**Tuning the band gap of MgO (wurtzite) through the strain along [11-20] under uniaxial stress**

The aim is to find the strain along [11-20] under uniaxial stress at which the band gap of MgO (wurtzite) reaches 3.323 eV, within 0.008 eV. Calculations with PBEsol in FLEUR are used to answer this. Only the settings -0.8, 0, +0.8 and +1.6 % were available for the runs.

A first calculation at 0 % returns 3.371 eV. As the result is too high and the direction of change is not yet known, we try -0.8 % next and obtain 3.410 eV.

From the last two runs, a linear estimate puts the target at about +0.98 %. The closest setting available is +0.8 %, and there the result is 3.325 eV. The result lies within the tolerance, and the search is complete after three runs.

The runs discussed above are summarized below, listed in the sequence in which they were made.

\begin{tabular}{lr}
\hline
strain (\%) & band gap (eV) \\
\hline
0 & 3.371 \\
-0.8 & 3.410 \\
0.8 & 3.325 \\
\hline
\end{tabular}